The thickness of a film with (11-20) faces at which Zn4SeS3 (P3m1) attains a chosen electron affinity

We next determine the thickness of a film with (11-20) faces that gives Zn4SeS3 (P3m1) an electron affinity of 3.52 eV, within 0.02 eV, through a series of PBEsol calculations in VASP 6.6.1. Runs are available at 3.8, 5.7, 7.7 and 9.6 Å and at no other settings.

The first run, at 3.8 Å, gives 3.17 eV. Because the first run was already at a limit of the range and came out too low, the remaining choices all fall on one side. 7.7 Å was next in line and produced 3.57 eV. Between 3.8 Å and 7.7 Å the result passes the target. A run at 5.7 Å, within that range, gives 3.51 eV. This is close enough to 3.52 eV to satisfy the tolerance, and the search stops at this point.